### Tuning the mean nearest-neighbour distance of GaIn3P4 (Cm) by thickness of a film with (010) faces

Target: a mean nearest-neighbour distance of 2.4491 Å ± 0.0020 Å for GaIn3P4 (Cm). Parameter varied: thickness of a film with (010) faces. Method: CHGNet 0.3.0, the chgnet package. No setting other than 4.1, 6.1, 8.1 and 10.2 Å can be used in the runs.

Run 1, at 6.1 Å, gives 2.4356 Å. This is too low. As the direction is not yet known, a second run is made at 8.1 Å, giving 2.4405 Å. The step went in the right direction but not far enough, so the next run is at 10.2 Å, further on. It gives 2.4488 Å. The result agrees with the target of 2.4491 Å to within the tolerance, so the search is complete after three runs.